Which of 10 crystals that contain tellurium has a Debye temperature of 157.4 K, within 4.0 K? To answer this, the Debye temperature was calculated one candidate at a time using r2SCAN+rVV10 in VASP. The table below gives the volume per atom for each candidate, taken from earlier calculations.

| candidate | volume per atom (Å³) |
|---|---|
| Tl2Te5 (I4/m) | 35.1 |
| MgCdHgTe3 (P3m1) | 34.4 |
| EuTe (rock salt) | 34.2 |
| Sn3Te2Se (P-3m1) | 30.1 |
| PbTe (rock salt) | 34.2 |
| HgTe (zinc blende) | 35.0 |
| Ge3Te2Se (P3m1) | 25.6 |
| MgSnTe2 (P4/mmm) | 29.1 |
| PtTeSe (P3m1) | 22.7 |
| ScTe (NiAs type) | 25.5 |

Previous results for crystals that contain tellurium reveal a tendency for a larger volume per atom to accompany a lower Debye temperature, and the candidates were chosen with this in mind.

The first calculation was done for Sn3Te2Se, and the result is 235.2 K. As this is too high, a crystal with a larger volume per atom was needed, so Tl2Te5 (volume per atom of 35.1 Å³) came next and gave 143.4 K. Since the result is too low, I chose a crystal with a smaller volume per atom next, namely EuTe (34.2 Å³), and it gives 194.3 K. A straight line through the last two results puts the target at a volume per atom of about 34.9 Å³. Of the remaining candidates, HgTe comes closest with 35.0 Å³, and it gives 134.2 K. A linear estimate from the last two results places the target near a volume per atom of 34.7 Å³. Among the candidates left, MgCdHgTe3 is closest at 34.4 Å³, and its result is 156.7 K. This meets the target of 157.4 K within the tolerance, so the search ends with this crystal after five runs.